Calculations with PBE+D3(BJ) in the unnamed code are used to identify the biaxial strain in the (100) plane that brings the mean nearest-neighbour distance of HfTaSi2O8 (C2/m) to 1.7758 Å, within 0.0007 Å. Calculations can be performed only at the following settings: -2.25, -1.5, -0.75 and 0 %.

A first calculation is carried out at 0 % and returns 1.7799 Å. It is known that stretching a crystal usually moves its atoms apart. As the value at this stage is too high, the search proceeds to −0.75 %, which gives 1.7754 Å. This agrees with the target within the tolerance, so no further calculation is required.